Here we look for the biaxial strain in the (0001) plane at which the volume per atom of Ni3Sb (P6_3/mmc) equals 12.60 Å³, within 0.01 Å³, based on PET-OMAD-S calculations in UPET. Runs are available only at the following settings: 0, +0.5, +1 and +1.5 %.

A first run at +0.5 % yields 12.51 Å³. At this point the value is too low. We know that stretching a crystal usually gives it more volume. Following that, the next choice is +1.5 %, and the result is 12.65 Å³. From a straight line through the two latest results, the target should be reached at roughly +1.14 %. At +1 %, the nearest setting available, the result is 12.58 Å³. The search ends without a match. Settings +1 % and +1.5 % are neighbours, and the target of 12.60 Å³ falls between their results, yet both miss the tolerance. The nearer one is +1 %, which gives 12.58 Å³. Drawing a straight line between the two results puts 12.60 Å³ at roughly +1.14 %.